At what strain along [0001] under uniaxial stress does the Fermi velocity of NbMoN2 (P-3m1) reach 5.972 ×10⁵ m/s, to within 0.008 ×10⁵ m/s? We answer this with PW91 calculations in VASP 6.6.1. Before these calculations, the structures were relaxed using PBEsol, which is not the method used for the values here. Since calculations could be done at -3, -2, -1 and 0 % only, the question must be answered among these values.

At 0 %, the starting point, the result is 6.126 ×10⁵ m/s. The first run used a setting at the end of the available range, and its result was too high. Only settings on one side therefore remain, and the next to try is -1 %, which gives 6.103 ×10⁵ m/s. Moving in the same direction again, to -2 %, gives 6.052 ×10⁵ m/s. The linear estimate from the last two runs is about -3.6 %. The nearest setting we can use is -3 %, giving 5.967 ×10⁵ m/s. The result is therefore acceptable and no further runs are needed.